Target: mean nearest-neighbour distance of GaN (wurtzite) equal to 1.936 Å within 0.001 Å, varying biaxial strain in the (0001) plane. Method PBEsol, code VASP. The setting can only take the values -2.25, -1.5, -0.75 and 0 %.

The initial calculation at 0 % gives 1.945 Å.
The last value is too high, and stretching a crystal usually moves its atoms apart. The next setting is therefore -0.75 %, with a result of 1.936 Å.
The target was 1.936 Å, and this result is within the tolerance, which ends the search.